**Search over biaxial strain in the (010) plane for a target volume per atom of La4FeCuO8 (Cmmm)**

For La4FeCuO8 (Cmmm), the biaxial strain in the (010) plane is varied until the volume per atom comes to 14.4 Å³, within 0.1 Å³. The calculations use PBEsol in VASP. Only the settings -1.6, -0.8, 0, +0.8 and +1.6 % are available for runs.

Run 1, at 0 %: 14.1 Å³. The result so far is too low, and stretching a crystal usually gives it more volume. This points to +0.8 %. Result: 14.2 Å³. A linear estimate from the last two runs puts the target near +2.40 %. The next run is at +1.6 %, the closest setting available, and gives 14.4 Å³. That meets the target of 14.4 Å³. Search complete.